# Tuning the lattice parameter c of GeSnTeSe (Pm) by pressure

The aim is to find the pressure that gives GeSnTeSe (Pm) a lattice parameter c of 11.362 Å, to within 0.004 Å. Runs with LDA in SIESTA settle the question. Runs are available only at the following settings: 0, 0.5, 1 and 1.5 GPa.

The search starts at 0 GPa, which gives 11.400 Å. The value so far is too high. Since pressure usually shortens the lattice parameters, the next setting to try is 1 GPa, and it gives 11.337 Å. A straight line through the last two runs reaches the target at about 0.60 GPa. The nearest available setting is 0.5 GPa, which gives 11.364 Å. The result lies within the tolerance, and the search is finished.

Here is the full list of runs, kept in the order in which they were made.

| pressure (GPa) | c (Å) |
|---|---|
| 0 | 11.400 |
| 1 | 11.337 |
| 0.5 | 11.364 |